The mean nearest-neighbour distance of K2TaNbO6 (P4/mmm) should come to 2.146 Å, within 0.001 Å. I searched for the shear strain between [100] and [001] that does this, using PBEsol in SIESTA. We can only run it at 0, +1.2, +2.4 and +3.6 %.

At 0 %, the result was 2.156 Å. The first run used a setting at one end of the range, and its value was too high. So only settings on one side are left. Next I tried +1.2 %. It gives 2.153 Å.

A straight line through the two latest results hits the target near +4.0 %. The nearest setting is +3.6 %, and there the result was 2.146 Å. This lies within the tolerance of the target. The search took three runs.

For reference, this is the full list of runs in the order they were done.

| strain (%) | mean nearest-neighbour distance (Å) |
|---|---|
| 0 | 2.156 |
| 1.2 | 2.153 |
| 3.6 | 2.146 |